Among 12 films with (11-20) faces, a crystal with a surface energy of 0.51 J/m², within 0.03 J/m², was sought. The surface energy was calculated for one candidate at a time with PET-OMat-S+D3(BJ) in UPET.

The candidates and their mean nearest-neighbour distances, as obtained in earlier calculations, are as follows.

| candidate | crystal structure | film | mean nearest-neighbour distance (Å) |
|---|---|---|---|
| Ga2BAs3(11-20) | P3m1 | 5.8 Å | 2.2521 |
| CdS(11-20) | wurtzite | 8.2 Å | 2.4946 |
| InAlSb2(11-20) | R3m | 11.2 Å | 2.7044 |
| GaInSb2(11-20) | P3m1 | 6.8 Å | 2.7114 |
| GaInN2(11-20) | R3m | 5.1 Å | 1.9437 |
| Ga3AsP2(11-20) | P3m1 | 3.9 Å | 2.3334 |
| CdSnO3(11-20) | R-3 | 11.0 Å | 2.0883 |
| In4AsP2N(11-20) | R3m | 4.1 Å | 2.3699 |
| AlIn3P4(11-20) | P3m1 | 8.1 Å | 2.4592 |
| Cd2HgTe2Se(11-20) | P3m1 | 9.0 Å | 2.7070 |
| Zn4SeS3(11-20) | P3m1 | 9.6 Å | 2.3124 |
| LiScS2(11-20) | R-3m | 5.5 Å | 2.4536 |

Among films with (11-20) faces, a larger mean nearest-neighbour distance has mostly gone with a lower surface energy in earlier results, and the selection was made accordingly.

The calculation for Cd2HgTe2Se(11-20), taken first, yields 0.31 J/m². The result is too low. The next candidate, CdS(11-20), has a smaller mean nearest-neighbour distance (2.4946 Å) and gives 0.51 J/m². With this result within the tolerance, the search is complete. It required two runs.